### Searching sheets that contain indium for a chosen minimum direct gap

We're looking among 10 sheets that contain indium for one with a minimum direct gap of 2.01 eV, give or take 0.04 eV. Each candidate is calculated with SCAN in GPAW, one after the other.

Each candidate's mean nearest-neighbour distance is already known from earlier calculations, and the table shows them.

\begin{tabular}{lr}
\hline
candidate & mean nearest-neighbour distance (Å) \\
\hline
GaInSeS & 2.4986 \\
InBiTe3 & 2.9961 \\
InSnBiSe4 & 2.8458 \\
InBiS3 & 2.6636 \\
In2SeS & 2.5830 \\
InBiSe3 & 2.7894 \\
InTe & 2.7955 \\
InSe & 2.6421 \\
InCuSe2 & 2.6034 \\
InCuTe2 & 2.7758 \\
\hline
\end{tabular}

So for sheets that contain indium, the earlier results suggest a rule: when the mean nearest-neighbour distance is larger, the minimum direct gap is mostly smaller. We use that to pick candidates. The first candidate is InBiTe3, which gives 1.13 eV. We're under the target, so the next candidate should have a smaller mean nearest-neighbour distance. InBiS3 has 2.6636 Å, and it comes out at 2.05 eV. This is close enough to the target of 2.01 eV, so the search can stop with this crystal.